**Finding the strain along [001] under uniaxial stress that gives NbFeSb (half-Heusler) the wanted minimum direct gap**

Problem: at which strain along [001] under uniaxial stress does the minimum direct gap of NbFeSb (half-Heusler) reach 1.17 eV, to within 0.01 eV? We answer this with PBEsol calculations in VASP. Keep in mind that calculations are available only at 0, +1.5, +3 and +4.5 %, so the answer has to be one of these settings.

The calculation at 0 % comes out at 1.23 eV.

Result of the first run, at an extreme setting: too high. Settings on one side are therefore excluded, and +3 % is run next. It gives 1.11 eV.

From the last two runs, a linear estimate gives roughly +1.5 %. The closest available choice is +1.5 %, where we find 1.17 eV.

This is within the tolerance, so the search stops here.